**Locating the strain along [111] under uniaxial stress at which BN (zinc blende) reaches the wanted transverse strain**

We look for the strain along [111] under uniaxial stress that gives BN (zinc blende) a transverse strain of −0.11 %, to within 0.02 %, using PBEsol in VASP 6.6.1. We can run the calculations only at -3, -1.5, +1.5 and +3 %.

We start at +3 % and get −0.21 %. The current value is too low. Because a crystal that is stretched in one direction usually shrinks across it, the search continues with −1.5 % and gets 0.12 %. The linear estimate from the last two runs points to +1.6 %. We run at +1.5 %, the closest setting we have, and get −0.11 %. The result falls within the tolerance, and the search ends.